## Determination of the pressure at which NbNO (I4_1md) attains a specified electronic permittivity

The task is to find the pressure at which NbNO (I4_1md) has an electronic permittivity of 8.97, to within 0.02. The answer is sought through PBE calculations in VASP 6.6.1. Runs can be performed only at 0, 4, 8 and 16 GPa.

At 0 GPa, the starting point, the result is 8.81.

The search began at the end of the range. That first value was too low. So the remaining settings all lie on one side. Next comes 8 GPa, which gives 8.97. The result meets the target within the tolerance, and the search stops here, after two runs.